# Selection from crystals that contain zirconium on the basis of minimum direct gap

The aim was to find which of 13 crystals that contain zirconium has a minimum direct gap of 1.42 eV to within 0.03 eV. Candidates were calculated one after another with FLEUR MaX-R8.1 at the PBE level. Prior to these calculations, all structures were relaxed at the PBE+D3(BJ) level. The table below summarizes the mean atomic mass of the candidates, which was known prior to the search.

```
candidate   structure  mean atomic mass (u)
ZrHf3Se2S6         Pm                  81.4
ZrPtS4           P2/m                  69.1
ZrHfS4           C2/m                  66.3
ZrHf2Se5S        P3m1                  97.2
ZrSnSe3S         P3m1                  79.8
ZrSn4Se2S8       P3m1                  65.4
ZrHf2TiS8        P2/m                  62.7
ZrS2           P6_3mc                  51.8
ZrSeS            P3m1                  67.4
ZrSnO4          P-3m1                  45.7
ZrSnSeS3         P3m1                  64.2
ZrS2        CdI2 type                  51.8
Zr3SeS5          P3m1                  57.0
```

For crystals that contain zirconium, earlier results indicate that the minimum direct gap is mostly smaller when the mean atomic mass is higher. This relation was applied in selecting the candidates. The search was started with ZrSeS, giving 1.21 eV. The value being below the target, the next candidate was ZrHf2TiS8, which has a lower mean atomic mass (62.7 u). It gave 0.49 eV. The result for ZrHf2TiS8 moved away from the target, contrary to the rule of thumb, which indicates that the mean atomic mass is not the only factor. The search was nevertheless continued. As the value was too low, ZrS2 (P6_3mc) was taken next because of its lower mean atomic mass of 51.8 u. A value of 1.44 eV was obtained. Since this result lies within the tolerance, the search was concluded with this crystal.